The elastic constant C11 of crystals of space group P-6m2 that contain ruthenium: a targeted screening

Which of 9 crystals of space group P-6m2 that contain ruthenium has an elastic constant C11 of 462 GPa, within 5 GPa? We calculate the elastic constant C11 one candidate at a time with PET-MAD-S 1.6 in UPET.

The formation energy of each candidate is known from earlier calculations and is listed in the following table.

| candidate | formation energy (eV/atom) |
|---|---|
| PtRu9 | 0.0079 |
| TiRuWC | -0.4150 |
| RhRu3 | 0.0021 |
| VRuGe | -0.2317 |
| ZrNbRuC | -0.5028 |
| NbVRuC | -0.4004 |
| TaRuWC | -0.2411 |
| HfRuWC | -0.3034 |
| NbRuGe | -0.4022 |

Previous results for crystals of space group P-6m2 that contain ruthenium suggest that their elastic constant C11 mostly rises with the formation energy, being higher where the formation energy is higher. This relation guided which candidates were tried. We begin with NbRuGe, which gives 315 GPa. The value falls short of the target, so the next candidate has a higher formation energy. This is PtRu9, with 0.0079 eV/atom, and it gives 466 GPa. This crystal therefore meets the target of 462 GPa, which completes the search after two runs.